Candidates among crystals that contain titanium for a required transverse speed of sound

The task is to find, among 17 crystals that contain titanium, one whose transverse speed of sound equals 4.7 km/s within 0.1 km/s. Each candidate is calculated in turn with UPET 0.3.1 at the PET-MAD-S 1.6 level. The volume per atom of each candidate is known from earlier calculations and is listed in the following table.

```
candidate,structure,volume per atom (Å³)
TiWSn4,Fdd2,21.22
TiNbRu2O8,P2/m,10.82
Ti4TaC2N3,R3m,10.02
Ti2NbSi2Ge,P2/m,15.51
Ti2Si3C5,R3m,11.43
TiTaNb2N4,R3m,10.52
Ti4AlSi3,I4/mmm,14.73
MgTiB4,Immm,8.96
Ti4CN3,Pmmm,9.72
Zr3Hf2TiN6,Cm,11.60
Zr2HfTiSi4,P2_1,16.82
ZrHfTi2N4,Pmm2,10.67
TiAlRhRu,P4mm,14.00
TiVSi2,R-3m,15.22
ZrHfTiN3,Imm2,11.18
TiNbMo2,Heusler,16.50
Ti2MoCN2,P3m1,9.91
```

Among crystals that contain titanium, those with a larger volume per atom have mostly been found to have a lower transverse speed of sound. The choice is guided accordingly. The search is begun with TiNbRu2O8, for which 3.7 km/s is obtained. Since the result is too low, a smaller volume per atom is required. The candidate MgTiB4 (8.96 Å³) gives 6.5 km/s. A straight line through the last two results puts the target at a volume per atom of about 10.16 Å³. Of the remaining candidates, Ti4TaC2N3 comes nearest (10.02 Å³) and gives 4.7 km/s. The search is ended here, since this crystal is the one sought. It was found after three runs.